The task: find the biaxial strain in the (001) plane at which BAs (zinc blende) has a mean nearest-neighbour distance of 2.0590 Å, within 0.0030 Å. We use PET-OMat-S+D3(BJ) in UPET 0.3.1 for each run. Pick from -3, -1.5, 0, +1.5 and +3 %. Those are the only settings we can run.

Our first setting is −3 %. It gives 2.0356 Å. With the value too low, we look to what we know: stretching a crystal usually moves its atoms apart. This points to 0 %, which gives 2.0664 Å. The results at −3 % and 0 % fall on either side of the target. We try −1.5 %, which lies between them, and get 2.0507 Å. Neither −1.5 % nor 0 % gives a result within the tolerance. These two settings sit next to each other, and 2.0590 Å lies between what they give. So there is no setting left to try. The nearest result comes from 0 %: 2.0664 Å. Joining the two results with a straight line gives about −0.7 % for the target.